The task is to find, among 11 films with (10-10) faces, a crystal whose electron affinity is 4.075 eV within 0.050 eV. Each candidate is calculated in turn with PBE+D3, using CP2K. The structures used here come from an earlier relaxation with PBE. From earlier calculations, the candidates have the following band gaps:

| candidate | crystal structure | film | band gap (eV) |
|---|---|---|---|
| AlInS3(10-10) | R-3 | 5.5 Å | 1.72 |
| ZnTe(10-10) | – | 11 Å, Te at the surface | 1.57 |
| GaInBiI(10-10) | P6_3mc | 13.2 Å | 0.31 |
| SiC(10-10) | P6_3mc | 5.4 Å, H-capped | 3.24 |
| GaAs(10-10) | wurtzite | 10.6 Å | 0.84 |
| Al4InN5(10-10) | – | 14 Å, In at the surface | 0.75 |
| ZnS(10-10) | wurtzite | 13.3 Å | 2.17 |
| MgTe(10-10) | wurtzite | 16.0 Å | 2.28 |
| Zn3Te2O(10-10) | – | 11 Å, O at the surface | 0.58 |
| MgZnO2(10-10) | R-3m | 4.4 Å | 0.85 |
| Zn3Te2S(10-10) | – | 11 Å, S at the surface | 1.23 |

For films with (10-10) faces, earlier results link band gap and electron affinity: where the band gap is larger, the electron affinity is mostly smaller. This trend guides the choice. The calculation for MgZnO2(10-10), the first candidate, gives 3.265 eV. The result is too low. With a smaller band gap of 0.31 eV, GaInBiI(10-10) is next and gives 4.542 eV. The linear estimate from the last two results places the target near a band gap of 0.51 eV. The closest candidate left is Zn3Te2O(10-10) (0.58 eV), which yields 4.579 eV. Against the rule of thumb, Zn3Te2O(10-10) moved the value away from the target. The band gap alone does not decide the outcome. Since the value is too high, GaAs(10-10) follows, its band gap being larger at 0.84 eV. It yields 4.083 eV. Its value matches the target of 4.075 eV within the tolerance, so this is the crystal we were looking for.